Solution sheet: Fermi velocity of crystals with the wurtzite structure

Which of 8 crystals with the wurtzite structure has a Fermi velocity of 3.49 ×10⁵ m/s, within 0.30 ×10⁵ m/s? The Fermi velocity is calculated for one candidate at a time, with PBE in Elk. The crystal structures were relaxed beforehand with a different method, PBEsol.

Known values of the mean atomic mass for all candidates:

| candidate | mean atomic mass (u) |
|---|---|
| TaAs | 128 |
| CuSe | 71 |
| GaSn | 94 |
| AuS | 115 |
| NiSe | 69 |
| TiS | 40 |
| CuO | 40 |
| PtSi | 112 |

Earlier results for crystals with the wurtzite structure help here. In these, the Fermi velocity is mostly higher when the mean atomic mass is higher.

Start with GaSn. The result is 8.89 ×10⁵ m/s.

Above the target. The next candidate, TiS, has a lower mean atomic mass of 40 u. It gives 1.75 ×10⁵ m/s.

The result is below the target. We pick a crystal with a higher mean atomic mass. This is NiSe, at 69 u. It gives 3.62 ×10⁵ m/s.

This is the crystal we were looking for.